Which of 12 crystals of space group Pm that contain oxygen has a shear modulus of 12.42 GPa, within 2.00 GPa? To answer this, we calculate the shear modulus with MACE-MPA-0 in MACE, one candidate at a time.

The table below lists the volume per atom of each candidate, taken from earlier calculations.

| candidate | volume per atom (Å³) |
|---|---|
| Sc2AlGaCd2O8 | 12.44 |
| CdSiH2O4 | 8.62 |
| Be2Al3GaO8 | 10.88 |
| Li4Zn2SiGeO8 | 11.01 |
| Zn2CdCoO4 | 13.39 |
| TaNbV2O10 | 13.60 |
| MgSc2In2CdO8 | 13.77 |
| CdSnH2O4 | 10.60 |
| Mg3CdCu4O8 | 12.53 |
| Zn2CdSnO4 | 14.67 |
| CdGeH2O4 | 9.44 |
| SiGeSn2O8 | 10.68 |

Among crystals of space group Pm that contain oxygen, earlier results show a general pattern: where the volume per atom is larger, the shear modulus is mostly lower. This helps guide the search. First we calculate TaNbV2O10 and obtain 48.56 GPa. Too high. Zn2CdSnO4, with a larger volume per atom of 14.67 Å³, comes next. It yields 12.39 GPa. With this result the search ends: this crystal is the one that was looked for.